We look among 10 films with (11-20) faces for one with an electron affinity of 3.53 eV, within 0.10 eV. The candidates are calculated one after the other with HSE06@PBE, using GPAW. All structures had first been relaxed with PBEsol, and the calculations were then done on them. For each candidate, the band gap is already known from previous calculations. These values are collected below.

| candidate | crystal structure | film | band gap (eV) |
|---|---|---|---|
| LiInS2(11-20) | R3m | 7.5 Å | 3.50 |
| K2BrCl(11-20) | R-3m | 4.5 Å | 5.39 |
| Zn5Si5Se2C5S3(11-20) | – | 8 Å, Se at the surface | 1.70 |
| Li3N(11-20) | P6/mmm | 12.6 Å | 1.64 |
| CdPbS2(11-20) | R-3m | 4.0 Å | 2.79 |
| LaYS3(11-20) | P3m1 | 9.0 Å | 3.35 |
| NaLiCl2(11-20) | R-3m | 9.4 Å | 5.92 |
| AlAgO2(11-20) | R-3m | 5.8 Å | 2.84 |
| GaSb(11-20) | wurtzite | 6.5 Å | 0.96 |
| GaBSbAs(11-20) | R3m | 7.7 Å | 1.16 |

For films with (11-20) faces, previous results indicate that the electron affinity is mostly smaller where the band gap is larger. The search makes use of this when choosing the next crystal.

For the first candidate, AlAgO2(11-20), the electron affinity comes out at 3.41 eV. That is too low, so the next candidate is a crystal with a smaller band gap: CdPbS2(11-20), whose band gap is 2.79 eV. It gives 2.88 eV. The result for CdPbS2(11-20) moved away from the target, against the rule of thumb, so band gap is not all that counts. The search goes on. Since the value falls short of the target, the next candidate should have a smaller band gap. This is Zn5Si5Se2C5S3(11-20), at 1.70 eV, which yields 3.58 eV. This crystal meets the requirement, and the search is complete.